Which of the point defects in crystals that contain tungsten has the wanted defect formation energy

The target was a defect formation energy of -1.5 eV, within 0.2 eV. The candidates were 11 point defects in crystals that contain tungsten. I calculated one at a time, with LDA in VASP 6.6.1.

Here is the maximum shift of a host atom of each candidate from earlier calculations.

```
candidate  crystal structure                                               defect  max. shift of a host atom (Å)
HfTi2WSi8                 Pm           Si vacancy (site 3 of 8), cell of 23 atoms                           0.20
HfAl2W3C2               P3m1     Hf-on-W antisite (site 3 of 3), cell of 32 atoms                           0.08
WO3                  P-42_1m                          W vacancy, cell of 31 atoms                           2.33
WSi2                  I4/mmm                         Si vacancy, cell of 26 atoms                           0.14
Cs4WSeO6                  P3           Cs vacancy (site 4 of 4), cell of 35 atoms                           0.32
TaWMoP3                 P3m1                   Mo-on-W antisite, cell of 24 atoms                           0.01
ReWO6                 P4/mmm   O vacancy (next to 1 Re and 1 W), cell of 31 atoms                           0.25
HfWN                    P31m                   Hf-on-W antisite, cell of 27 atoms                           0.06
Hf2TiWO8                Cmmm  O vacancy (next to 2 Hf and 1 Ti), cell of 23 atoms                           0.13
WMo3N2                  Pmm2                     C interstitial, cell of 25 atoms                           0.17
Ba2CaWO6                I4/m                    Li interstitial, cell of 31 atoms                           0.37
```

Earlier results for point defects in crystals that contain tungsten show that those with a larger maximum shift of a host atom mostly have a higher defect formation energy. I used that to pick the next candidate. The first run was for the O vacancy in Hf2TiWO8. It gave a defect formation energy of 7.2 eV. That is too high, so I picked a crystal with a smaller maximum shift of a host atom: the Hf-on-W antisite in HfWN, at 0.06 Å. It gave -1.6 eV. That matches -1.5 eV within the tolerance. This is the one. It took two runs.